A target mean nearest-neighbour distance among crystals of three elements

Among 11 crystals of three elements, the aim is to find one with a mean nearest-neighbour distance of 2.76 Å, within 0.03 Å, by calculating the mean nearest-neighbour distance with PBEsol in VASP for one candidate after another. The following table gives the known mean atomic mass of each candidate.

```
candidate          mean atomic mass (u)
CuAg5Sn6 (P-3m1)                  109.6
AlAuO2 (P6_3/mmc)                  64.0
Zn3SnO4 (Imm2)                     47.4
InTl5Bi6 (I4/mmm)                 199.2
Cr2CuS4 (C2/m)                     42.3
Ta3VSi4 (Pmmm)                     88.3
Lu2CdPd2 (P4/mbm)                 135.0
Sc5C3N (P6_3mc)                    30.5
Ag2PdSn (F-43m)                   110.2
Si8GeSn (P1)                       41.6
Cu2SeS (R3m)                       59.5
```

Among crystals of three elements, a higher mean atomic mass has mostly gone with a larger mean nearest-neighbour distance in earlier results, and this guides the search.

The search starts with Lu2CdPd2, which gives 2.82 Å.

That is too high, so a crystal with a lower mean atomic mass comes next: Ag2PdSn, whose mean atomic mass is 110.2 u. It gives 2.81 Å.

Next, because the value is too high, comes CuAg5Sn6, whose mean atomic mass of 109.6 u is lower. Its result is 2.74 Å.

The crystal thus meets the target within the tolerance, and the search ended.